Tuning the basal-plane lattice thermal conductivity at 300 K of InSe (R3m) by varying the pressure

The question was at which pressure InSe (R3m) would have a basal-plane lattice thermal conductivity at 300 K of 6.81 W/(m K), to within 0.09 W/(m K). Calculations with rev-vdW-DF2 in Quantum ESPRESSO were used to answer it. Because runs were possible at 0, 2, 4 and 6 GPa only, the search was restricted to this set of settings.

I started at 0 GPa, which gave 9.54 W/(m K). Since the first run had been at the end of the available settings and its value was too high, the remaining candidates all lay on one side. Running 4 GPa next gave 7.08 W/(m K). The direction was right but the step was too small. A run further on, at 6 GPa, gave 6.86 W/(m K). This met the target of 6.81 W/(m K) within the tolerance, so the search was complete.